### Biaxial strain in the plane normal to [111] required for a target minimum direct gap in MgS (rock salt)

This memo describes a search for the biaxial strain in the plane normal to [111] at which MgS (rock salt) has a minimum direct gap of 3.32 eV, within 0.03 eV. Each run is a calculation with PBEsol in the unnamed code. Calculations can be run only at the following settings: -2.08, -1.67, -1.25, -0.83, -0.42, 0, +0.42, +1.67 and +2.5 %.

At +0.42 %, the first calculation gives 3.60 eV. The result is too high. To see which way to move, a second run is made at -1.25 %, giving 3.76 eV. A linear estimate from the last two runs puts the target at about +3.34 %. We run the nearest available setting, +2.5 %, and get 3.17 eV. A straight line through the last two runs reaches the target at about +1.55 %. The nearest available setting is +1.67 %, which gives 3.34 eV. That result is close enough to 3.32 eV, and the search stops.